The task was to identify, among 9 films with (11-20) faces that contain phosphorus, a crystal with an ionisation energy of 5.6 eV ± 0.1 eV. I calculated candidates one by one using HSE06@PBE in GPAW 26.7.0. The crystal structures were relaxed beforehand with PBEsol.

The table below gives the band gap of each candidate, taken from earlier calculations.

| candidate | crystal structure | film | band gap (eV) |
|---|---|---|---|
| Al2GaInP4(11-20) | P3m1 | 3.9 Å | 2.81 |
| AlGa2P3(11-20) | P3m1 | 7.7 Å | 1.93 |
| AlInP2(11-20) | R3m | 8.0 Å | 2.11 |
| Cd2PI(11-20) | R3m | 8.7 Å | 2.15 |
| Al2InAsP2(11-20) | P3m1 | 6.0 Å | 1.11 |
| GaInAsP(11-20) | – | 8 Å, As at the surface | 2.06 |
| AlIn2P3(11-20) | P3m1 | 6.1 Å | 1.27 |
| Al2GaAsP2(11-20) | P3m1 | 3.9 Å | 2.73 |
| BeSiP2(11-20) | R3m | 10.8 Å | 0.83 |

I guide the choice by a trend seen in earlier results for films with (11-20) faces that contain phosphorus: those with a larger band gap mostly have a higher ionisation energy.

My first calculation was for AlIn2P3(11-20). It gave 5.8 eV. To bring the value down, I picked BeSiP2(11-20), with a smaller band gap (0.83 eV), and got 5.7 eV. This crystal is the one I was looking for.